The question is at which share of P replaced by As the mean nearest-neighbour distance of SiP (single layer) comes to 2.34 Å to within 0.01 Å. It is answered by calculations with PET-OMAD-S in UPET. No setting other than 0, 33.3, 50, 83.3 and 100 % can be used in the runs.

Starting at 33.3 %, the calculation yields 2.29 Å.

This is too low. As the direction is not yet known, a second run is made at 83.3 %, giving 2.34 Å. This meets the target of 2.34 Å within the tolerance, and the search stops here.